**Formation energy across crystals of space group Imma: search for a target value**

This search looks through 8 crystals of space group Imma for a formation energy of -2.413 eV/atom, within 0.060 eV/atom. I ran PBEsol calculations in VASP 6.6.1 for one candidate after another.

I start from the volume per atom of the candidates, which earlier calculations have already determined. The values are listed below.

| candidate | volume per atom (Å³) |
|---|---|
| TiMnO3 | 10.3 |
| TiZnO3 | 10.1 |
| Cd2SiO4 | 11.9 |
| MgIn2O4 | 12.6 |
| ScAlO3 | 9.5 |
| ZrCrAgS4 | 19.6 |
| CuAgHg | 16.8 |
| TiHgO3 | 11.3 |

I guide the choice by a trend seen in earlier results for crystals of space group Imma: those with a larger volume per atom mostly have a higher formation energy.

1. I began with TiHgO3, whose formation energy I calculated as -1.964 eV/atom.
2. The result is above the target. Next came ScAlO3, with a smaller volume per atom of 9.5 Å³, which gave -3.321 eV/atom.
3. By a linear estimate from the last two results, the target corresponds to a volume per atom near 10.7 Å³. The closest candidate left is TiMnO3, at 10.3 Å³. It gave -2.392 eV/atom.

This is the crystal the search was meant to find, and no further candidates need checking.